LDA calculations in FLEUR MaX-R8.1, done one candidate at a time, are used to find which of 16 crystals of three elements has a minimum direct gap within 0.10 eV of 1.71 eV. The structures were not relaxed with the method used for these calculations. They come from an earlier relaxation with PBE. Each candidate is listed with its mean atomic mass, which is known beforehand.

| candidate | structure | mean atomic mass (u) |
|---|---|---|
| SnPbO3 | Amm2 | 74.78 |
| GaAl3N4 | P3m1 | 25.84 |
| Mg3ZnO4 | Pm-3m | 25.29 |
| ZnAl2Se4 | I-4 | 62.18 |
| Mg2SnO4 | Pbam | 33.05 |
| Mg3Te2Se | P3m1 | 67.85 |
| Mg2PI | P3m1 | 51.62 |
| Sc4In3N7 | R3m | 44.45 |
| Al2InSb3 | Imm2 | 89.01 |
| HfTiO4 | Pmmn | 48.39 |
| YTaO4 | P-4m2 | 55.64 |
| CsAu3O2 | P-3m1 | 125.97 |
| MgSiN2 | P3m1 | 20.10 |
| Pb4SeS3 | R-3m | 125.49 |
| HfTiO4 | I4_1/amd | 48.39 |
| CaHCl | P6_3/mmc | 25.51 |

Earlier results for crystals of three elements show that those with a higher mean atomic mass mostly have a smaller minimum direct gap, and we use this to guide the choice.

1. The first candidate is HfTiO4 (Pmmn), and its minimum direct gap comes out as 2.20 eV.
2. This is too high, so we move to a crystal with a higher mean atomic mass: Mg3Te2Se, with 67.85 u. It gives 1.61 eV.

That is within the tolerance, so the search ends with this crystal.